Screening crystals of space group Imm2 by mean nearest-neighbour distance

Which of 10 crystals of space group Imm2 has a mean nearest-neighbour distance of 2.21 Å, within 0.03 Å? We calculate the mean nearest-neighbour distance for one candidate at a time, using PET-MAD-S 1.6 in UPET 0.3.1.

The mean atomic mass of each candidate is already known. It is listed below.

| candidate | mean atomic mass (u) |
|---|---|
| AlIn2P3 | 58.26 |
| Hf2Ti2NbC5 | 60.57 |
| Al5P4N | 27.28 |
| Ga2MoB2 | 51.40 |
| Sc2GeTe2Se2 | 82.24 |
| ScHfW2Mo2 | 130.50 |
| Al2Ga3Sb3As2 | 77.83 |
| Si5Sn2C3 | 41.39 |
| Cd2SnTeSe2 | 104.85 |
| Hf2GeSnC2 | 95.39 |

The choice was guided by earlier results for crystals of space group Imm2. In that group, those with a higher mean atomic mass mostly have a larger mean nearest-neighbour distance.

The search begins with Hf2GeSnC2. Its mean nearest-neighbour distance is 2.26 Å. That value is too high. We move to a lower mean atomic mass and take Sc2GeTe2Se2, whose mean atomic mass is 82.24 u. The result is 2.70 Å. Sc2GeTe2Se2 did not behave as expected. Its result is further from the target. This shows that mean atomic mass is not the only factor. We keep searching. Since the result is too high, we look for a lower mean atomic mass. Al5P4N has 27.28 u. Its result is 2.19 Å. This result is within the tolerance, so the search is over. This is the crystal we wanted.